For In3BiO6 (R3), we look for the biaxial strain in the (0001) plane at which the band gap equals 1.81 eV within a tolerance of 0.01 eV. The answer is found by running PBEsol calculations in Quantum ESPRESSO 7.5 at several settings. The settings available for runs are -1, 0, +1 and +2 %, and each run uses exactly one of them.

A first calculation at +2 % returns 1.67 eV.

The search began at one end of the settings, where the result turned out too low. Only one direction was left open after that, and the following run, at 0 %, gave 1.77 eV.

A straight line through the last two runs reaches the target at about -0.8 %. The nearest available setting is -1 %, and the run there gives 1.82 eV.

The result falls within the tolerance around the target 1.81 eV, which ended the search after three runs.